**The strain along [110] under uniaxial stress at which SiGeSn2 (P-4m2) attains a given transverse strain**

The strain along [110] under uniaxial stress is sought at which SiGeSn2 (P-4m2) has a transverse strain of -0.27 %, within 0.03 %, using calculations with PET-OMAD-S in UPET. Calculations are available only at -1, -0.5, +0.5 and +1 %.

A first calculation at -0.5 % gives 0.16 %. Since a crystal that is stretched in one direction usually shrinks across it and the present value is too high, +1 % is the natural next setting. It yields -0.35 %.

The results at -0.5 % and +1 % bracket the target. A run at +0.5 %, between the two, gives -0.18 %. Neither +0.5 % nor +1 %, adjacent among the available settings, gives a result within the tolerance, although the target of -0.27 % lies between them. The better of the two is +1 %, with -0.35 %. A straight line through both results meets the target at roughly +0.76 %.

The following table gives all runs in the order of their execution.

| strain (%) | transverse strain (%) |
|---|---|
| -0.5 | 0.16 |
| 1 | -0.35 |
| 0.5 | -0.18 |